## Which of the crystals that contain phosphorus reaches the wanted band gap

Among 13 crystals that contain phosphorus, the aim is to find a crystal with a band gap of 1.2 eV, within 0.1 eV. Each candidate is calculated in turn, using mBJ in VASP 6.6.1. A prior relaxation with r2SCAN provided the crystal structures on which these calculations are based. Already known for every candidate, the mean atomic mass is given in the following table.

```
candidate          structure  mean atomic mass (u)
TaNbP2                  Imm2                    84
TaNb3P4                   C2                    73
BPO4                  P3_121                    18
Al5In3Sb3As2P3            Pm                    68
Sr2ZnP2               I4/mmm                    61
Al4Sb3P                 Pmm2                    63
AlIn3As2P2              Cmm2                    73
LiZnP           half-Heusler                    34
Cu3PSe4               Pmn2_1                    67
Mg2GeSnAsP3               P1                    51
In3SbP2                 Imm2                    88
Mg2GeSnAs2P2              C2                    56
Al3Ga2P5                 R3m                    38
```

For crystals that contain phosphorus, a higher mean atomic mass has mostly been found together with a smaller band gap in earlier results. The search uses this to decide which candidate to calculate next. Starting the search, Mg2GeSnAsP3 is calculated first and gives 2.1 eV. Since the result lies above the target, a crystal with a higher mean atomic mass is taken next: Mg2GeSnAs2P2, at 56 u, which gives 1.9 eV. With the last result too high, Al4Sb3P is chosen next for its higher mean atomic mass of 63 u. Its calculation gives 1.3 eV. With this value the crystal meets the requirement, and no further candidates need to be calculated.